The task is to find a crystal with a density of 8.986 g/cm³ among 12 crystals of space group P4mm. A result within 0.300 g/cm³ counts. We run PBEsol in the unnamed code, one candidate at a time.

The table below lists the mean atomic mass of each candidate. These values are already known.

| candidate | mean atomic mass (u) |
|---|---|
| Ba2TiSnO6 | 53.72 |
| Al3Co3Ni2 | 46.89 |
| Hf2InAg | 144.92 |
| Zn2Ni2AsP | 59.01 |
| Mn2Ni3Ir3 | 107.83 |
| Al3CoAgPt | 73.80 |
| BaSrCu2S2F2 | 56.77 |
| Mg2ZnGeS4 | 39.36 |
| Mg2ZnHgS4 | 55.35 |
| ZrTaNb2N4 | 64.25 |
| Al3NiIrRu | 72.15 |
| Hf2V2SiGe | 93.26 |

Among crystals of space group P4mm, a higher mean atomic mass mostly goes with a higher density. This guides our choice.

First up: Zn2Ni2AsP. We get a density of 7.502 g/cm³. To bring the value up, the next candidate has a higher mean atomic mass: Al3CoAgPt (73.80 u). The result is 8.851 g/cm³. That does it. Al3CoAgPt gives 8.851 g/cm³ and meets the target of 8.986 g/cm³, after two runs.